## Search over share of S replaced by Te for a target lattice parameter a in PbS (rock salt)

This section describes a search for the share of S replaced by Te that brings the lattice parameter a of PbS (rock salt) to 5.945 Å, within a tolerance of 0.030 Å. All runs used PBEsol in SIESTA. Only the settings 0, 25, 50, 75 and 100 % are accessible in these calculations.

The first run, at 100 %, gives 6.471 Å. Because the first run was made at an extreme setting and its value came out too high, the search can move in one direction only. With 50 %, the result is 6.240 Å. The last step helped but was not large enough. A run further on, at 0 %, gives 5.927 Å. That result lies within the tolerance, so the search stops after three runs.